Using PBE in CP2K 2026.2, we calculate the density of 10 crystals that contain silicon one by one until we find a density of 9.7 g/cm³ within 0.2 g/cm³. Below is the mean atomic mass of each candidate, known before the search starts.

| candidate | structure | mean atomic mass (u) |
|---|---|---|
| ZnAgSi | P-6m2 | 67.11 |
| SiGeO4 | P-42_1m | 27.45 |
| TiTaW2Si4 | Pmm2 | 88.60 |
| TiTa2VSi4 | P2/m | 71.63 |
| ZrHf3Si2N2 | Pm | 88.86 |
| Hf2SiN4 | R3m | 63.01 |
| VNiSi | half-Heusler | 45.91 |
| SiGe4 | Imma | 63.72 |
| SiGe | R3m | 50.36 |
| NiIr2Si6 | P-3m1 | 67.96 |

Previous results for crystals that contain silicon indicate that the density is mostly higher when the mean atomic mass is higher. That helps us choose among the candidates.

Our first candidate, Hf2SiN4, gives 9.0 g/cm³.

With the value too low, the next choice is NiIr2Si6, which has a higher mean atomic mass of 67.96 u and gives 7.6 g/cm³.

This is a step in the wrong direction: NiIr2Si6 moved away from the target even though the mean atomic mass suggested otherwise. We carry on. As the value falls short of the target, the next candidate is chosen with a higher mean atomic mass. This is TiTaW2Si4 (88.60 u), which yields 9.7 g/cm³.

This is the crystal that meets the target of 9.7 g/cm³, so the search is complete.